Finding the biaxial strain in the (0001) plane that gives Al2O3 (R-3c) the strain normal to the plane we want

For Al2O3 (R-3c), we look for the biaxial strain in the (0001) plane that brings the strain normal to the plane to -0.32 %, within 0.07 %. Each run uses r2SCAN+D3(BJ) in the unnamed plane-wave code. We can only run calculations at -1.5, -0.75, +0.75 and +1.5 %, so those are the settings we have to work with.

We start at -0.75 % and get 0.36 %. Right now we are too high. Here the physics helps: a crystal that is stretched in a plane usually gets thinner across it. That points us to +1.5 %, which gives -0.71 %.

A straight line through our last two results says about +0.68 %. We pick +0.75 %, the setting nearest to it, and get -0.36 %. That falls inside the tolerance around the target, and we are done after three runs.